I used PBE in VASP to find which of 11 crystals of space group R3m that contain platinum reaches a net spin moment per atom of 1.007 μB. The tolerance was 0.040 μB, and each run covered one candidate.

Earlier calculations give the mean nearest-neighbour distance of each candidate. Here they are:

```
candidate	mean nearest-neighbour distance (Å)
Fe3Ni3Pt	2.5019
MnGaPtOs	2.6390
Fe2CoPt	2.5113
Ni2PdPt	2.5407
Co2Cu2Pt	2.5583
FeCoNiPt	2.5290
FeNi2Pt	2.5329
FeNiPt2	2.5703
Fe2CoNi2Pt3	2.5543
CoNi2Pt	2.5111
Fe2Co3Ni2Pt	2.4992
```

Among crystals of space group R3m that contain platinum, a larger mean nearest-neighbour distance mostly goes with a smaller net spin moment per atom. That is what earlier results show. It guided my choice here. The search began with FeCoNiPt. That gives 1.334 μB. Too high, so I picked Fe2CoNi2Pt3, whose mean nearest-neighbour distance is larger at 2.5543 Å. Its result is 1.172 μB. From the last two runs, a linear estimate gives a mean nearest-neighbour distance of roughly 2.5801 Å. FeNiPt2 has 2.5703 Å, the nearest of those left. The result is 0.989 μB. So this is the crystal that meets 1.007 μB.